The aim is to find, among 15 crystals that contain carbon, one whose maximum zone-centre phonon frequency without LO shift equals 2269 cm⁻¹ within 100 cm⁻¹. Candidates are calculated one at a time with rVV10, using the unnamed code.

Values of volume per atom for all candidates, known from earlier calculations, are collected in the table below.

```
candidate          volume per atom (Å³)
LiC2N3 (Cmcm)                    11.194
Sc2CCl2 (P-3m1)                  18.277
H2C3S2 (P2_1/c)                  13.574
TeH5C5N3 (P-1)                   12.046
PH2C8OF3 (P-1)                   11.779
C5Cl4 (P2_1/c)                   17.753
Cu2C2SN2O (Pm)                   16.085
H12C22SN2O2 (P-1)                 9.917
H3SeC4 (P2_1/c)                  12.020
Ti2Se2C (I4/mmm)                 19.814
SnPbTeC (R3m)                    30.753
TeC (P2_13)                      21.104
H2SeC6S2I2 (P-1)                 17.775
CO2 (Cmce)                       13.987
HgH4C3NF2 (P-1)                  10.079
```

Earlier results for crystals that contain carbon show that those with a larger volume per atom mostly have a lower maximum zone-centre phonon frequency without LO shift. This guides the choice of candidates.

C5Cl4 is calculated first and gives a maximum zone-centre phonon frequency without LO shift of 1494 cm⁻¹.

To raise the result, we select CO2, with a smaller volume per atom of 13.987 Å³. Its value is 2294 cm⁻¹.

It is the crystal that was looked for, and the search ends here.